We searched among 10 crystals of space group P31m for one with a transverse speed of sound of 2.80 km/s, within 0.08 km/s, calculating the transverse speed of sound with SevenNet-l3i5 in SevenNet 0.13.0 for one candidate at a time. The table below lists the mean nearest-neighbour distance of each candidate, as known from earlier calculations.

<table>
<tr><th>candidate</th><th>mean nearest-neighbour distance (Å)</th></tr>
<tr><td>Ta2NbSi9C12</td><td>1.924</td></tr>
<tr><td>Ga5InAs6</td><td>2.504</td></tr>
<tr><td>ZrTa2Si9C12</td><td>1.930</td></tr>
<tr><td>B6Sb3AsP2</td><td>2.067</td></tr>
<tr><td>Zn3Si2GeP6</td><td>2.277</td></tr>
<tr><td>Rb3As5O9</td><td>1.977</td></tr>
<tr><td>B6Sb3As2P</td><td>2.083</td></tr>
<tr><td>Si6SnC5</td><td>1.852</td></tr>
<tr><td>TaNb2Si9C12</td><td>1.925</td></tr>
<tr><td>Si5SnC6</td><td>1.911</td></tr>
</table>

For crystals of space group P31m, a larger mean nearest-neighbour distance has mostly been found alongside a lower transverse speed of sound in earlier results, which informed the order in which candidates were examined.

For the first candidate, Si6SnC5, we obtain a transverse speed of sound of 4.31 km/s.

The value exceeds the target, and we therefore selected B6Sb3As2P, whose mean nearest-neighbour distance of 2.083 Å is larger. Its calculation gives 3.52 km/s.

A straight line through the last two results puts the target at a mean nearest-neighbour distance of about 2.294 Å. Of those left, Zn3Si2GeP6 comes nearest (2.277 Å), and it gives 2.67 km/s.

With the aim of reaching 2.80 km/s, the search was guided by a rule that, together with the values computed so far, narrows the mean nearest-neighbour distance of the wanted crystal to between 2.083 Å and 2.277 Å. Since no candidate left untried has a mean nearest-neighbour distance in this window, the search stops at this point. In three runs, the nearest value was 2.67 km/s, found for Zn3Si2GeP6.